The task is to find, among 8 crystals of space group P-3m1 that contain sulfur, one whose basal-plane Drude plasma energy equals 4.55 eV within 0.03 eV. Calculations with r2SCAN in the unnamed code are done one candidate at a time. Earlier calculations give the volume per atom for every candidate. The following table lists them.

| candidate | volume per atom (Å³) |
|---|---|
| Lu3Sb2S | 24.98 |
| LiTiS2 | 15.87 |
| La3Sb2S | 31.88 |
| KTiS2 | 20.71 |
| Sc3Sb2S | 22.68 |
| TiAgS2 | 17.51 |
| Y3Sb2S | 26.85 |
| TiCuS2 | 15.20 |

Earlier results suggest a rule that holds for crystals of space group P-3m1 that contain sulfur. Where the volume per atom is larger, the basal-plane Drude plasma energy is mostly lower. We follow this rule in choosing candidates. The search starts with TiAgS2, which gives 4.11 eV. The value is too low. A smaller volume per atom is called for, so TiCuS2 comes next (15.20 Å³). The result is 4.55 eV. With this result the target is met. The search ends here.